## Finding a target density of states near the Fermi level among crystals that contain copper

To find a crystal with a density of states near the Fermi level of 0.25 states/eV per atom, within 0.01 states/eV per atom, candidates from a set of 9 crystals that contain copper are calculated one by one. The calculations use MVS in VASP. All crystal structures in this set come from an earlier relaxation with r2SCAN. Below, the candidates are listed with their mean atomic mass, which did not need to be calculated for the search.

| candidate | mean atomic mass (u) |
|---|---|
| Cu4AuSn (F-43m) | 95 |
| Cu4AgSn (F-43m) | 80 |
| Cu2AgPt (I4/mmm) | 108 |
| Cu4Ag3 (I4/mmm) | 83 |
| V7Cu (I4/mmm) | 53 |
| InCu4Sn (F-43m) | 81 |
| SrCu2O3 (Cmmm) | 44 |
| Cu2AgAu (I4/mmm) | 108 |
| Cu4PdSn (F-43m) | 80 |

Among crystals that contain copper, earlier results suggest that the density of states near the Fermi level mostly falls as the mean atomic mass rises. The search uses this to choose the next candidate.

1. The first candidate is Cu4AuSn, and its density of states near the Fermi level comes out as 0.34 states/eV per atom.
2. The last result is too high, so a crystal with a higher mean atomic mass is next: Cu2AgPt, whose mean atomic mass is 108 u. It gives 0.24 states/eV per atom.

The search stops here, since this crystal is the one that was looked for.